This search varies the number of layers for MoSe2 (P6_3/mmc). The target ionisation energy is 5.062 eV, within 0.010 eV. Each run is a calculation with PBE in GPAW. These calculations start from structures relaxed with another method, rev-vdW-DF2. Runs are possible only at 1, 2, 3 and 4 layers.

The first run, at 4 layers, gives 5.028 eV. The value from the first run is too low. That run used an extreme setting, so only one direction is left. We take 3 layers next. The result is 5.058 eV. This is close enough. The search stops.